For InAgS2 (Pna2_1), the electron affinity depends on thickness of a film with (010) faces. The aim is a value of 4.36 eV, within 0.05 eV. The calculations are done with HSE06@PBE in GPAW 26.7.0. Before these calculations, the structures were relaxed. The method for that step was r2SCAN. The settings at which a calculation may be performed are restricted to 4.1, 8.2, 12.3 and 16.3 Å.

At 16.3 Å, the first run yields 4.62 eV. The first run used a setting at one end of the range. Its result was too high. Only settings on one side remain. The next run uses 12.3 Å. It gives 4.52 eV. The value moved toward the target. It did not reach it. A run at 8.2 Å, further in the same direction, gives 4.35 eV. The target is met within the tolerance. That ends the search after three runs.